**The band gap of crystals that contain cadmium: selecting a candidate with a desired value**

To find a crystal with a band gap of 4.7 eV, within 0.1 eV, among 11 crystals that contain cadmium, the candidates are calculated successively with PBE in SIESTA 5.4.2. Relaxation of the crystal structures was carried out in advance with PBEsol. Known values of the mean atomic mass for all candidates are collected in the table below.

```
candidate     structure  mean atomic mass (u)
Cd2SnO4          spinel                    58
Li2Cd2Pd7Pt5      I-42m                   122
MgCd4Te5          I-4m2                   111
MgCd3S4             R3m                    61
RbCd4As3           R-3m                    95
Cs2CdPbCl6        Fm-3m                    80
MgCr4CdSe8        F-43m                    70
CdPt7             Fm-3m                   185
Zn3Cd2SeS4          R3m                    63
Ba2CdB6O12          R-3                    31
Zn5CdTe5Se         P3m1                    96
```

Among crystals that contain cadmium, a higher mean atomic mass has in earlier results mostly gone together with a smaller band gap. The search draws on this tendency.

The first candidate is CdPt7, for which the band gap comes out as 0.0 eV.

To raise the result, the search moves to a lower mean atomic mass, selecting Cd2SnO4 (58 u). The value obtained is 0.3 eV.

This result is too low, so a crystal with a lower mean atomic mass is taken next: Ba2CdB6O12, with a mean atomic mass of 31 u. It gives 4.7 eV.

Accordingly, this is the crystal that was looked for, and no further candidates need be examined.